Among 14 crystals that contain boron, a crystal with a transverse speed of sound of 5.54 km/s, within 0.10 km/s, is sought. The candidates are calculated individually with PET-OMAD-S+D3(BJ) in UPET.

For each candidate, the volume per atom has already been calculated. These values are as follows.

| candidate | volume per atom (Å³) |
|---|---|
| Al2In4B2Sb3As5 (C2) | 23.919 |
| YInB2N4 (R3m) | 10.635 |
| ScAl3B4N8 (Pm) | 8.555 |
| AlB2Sb3 (C222_1) | 20.601 |
| In2BN3 (Cmc2_1) | 11.142 |
| BN (zinc blende) | 5.790 |
| GaB2Sb2As (Imm2) | 18.660 |
| Al2In4B2Sb3As5 (Pm) | 23.983 |
| GaAg2BTeSe3 (P1) | 21.501 |
| AlBAsN (R3m) | 12.090 |
| Zn6AlGa2BN8 (P1) | 12.929 |
| GaInBN3 (Cm) | 10.203 |
| B5SbAs2P2 (I-4m2) | 13.197 |
| Al4B4SbAsP6 (Imm2) | 16.288 |

The selection is guided by a trend seen in earlier results for crystals that contain boron: those with a larger volume per atom tend to have a lower transverse speed of sound.

The search starts with AlBAsN, and the result is 4.54 km/s. The result is too low, so a crystal with a smaller volume per atom is taken next: ScAl3B4N8, with a volume per atom of 8.555 Å³. It gives 5.55 km/s. Since the value is sufficiently close to the target of 5.54 km/s, this is the crystal that was being looked for. The search required two runs.